For TaNb5N6 (P-62m), the biaxial strain in the (0001) plane is sought at which the in-plane stress equals 5.419 GPa, with a tolerance of 1.000 GPa. The values are obtained from calculations with PBEsol in VASP 6.6.1. For this purpose, computations are limited to the values -1.6, -0.8, +0.8 and +1.6 %.

The starting point is +1.6 %, which gives 11.148 GPa. The result so far is too high. The relation that more stretching needs more tensile stress determines the side on which the search continues, and the calculation at +0.8 % yields 5.771 GPa. This agrees with the target within the tolerance, so no further calculation is required.